Among 11 crystals of space group Pm, which one has a band gap of 4.6 eV (within 0.2 eV)? We compute candidates singly with SCAN in VASP. All structures were relaxed with r2SCAN before these calculations.

We start from the known mean atomic mass of all candidates:

| candidate | mean atomic mass (u) |
|---|---|
| Ta2WCN2 | 97.6 |
| Co6Ni2Si3Ge | 52.3 |
| HfTi2MoSi8 | 49.6 |
| Si5GeN8 | 23.2 |
| ZrHfSi2O8 | 37.8 |
| MgZnCd2O4 | 47.3 |
| HfTi2IrSi4 | 72.3 |
| Zn2TeSe | 84.3 |
| NiCu4AgBi2 | 104.8 |
| Al3InPN3 | 33.6 |
| Ag6AsPSe8 | 86.6 |

Earlier results for crystals of space group Pm show that those with a higher mean atomic mass mostly have a smaller band gap. We use this to guide the choice.

1. The first candidate is NiCu4AgBi2, and its band gap comes out as 0.0 eV.
2. That is too low, so we take a crystal with a lower mean atomic mass: ZrHfSi2O8, with 37.8 u. It gives 4.8 eV.

The result satisfies the target 4.6 eV, so the search ends here. It takes two runs.